Here the target is a band gap of 0.417 eV for SnSeS (P3m1), within 0.020 eV, and the quantity we vary is the strain along [11-20] under uniaxial stress. Calculations are done with PBE+D3(BJ) in the unnamed plane-wave code. Keep in mind that calculations are available only at 0, +1.2, +2.4 and +3.6 %, so the answer has to be one of these settings.

The calculation at +1.2 % comes out at 0.639 eV. This is too high, and one run does not tell us which way to go. A second run at 0 % gives 0.748 eV. Drawing a straight line through the last two results, we expect the target at about +3.6 %. The nearest setting we can use is +3.6 %, and it gives 0.429 eV. This meets the target of 0.417 eV within the tolerance, so no further runs are needed.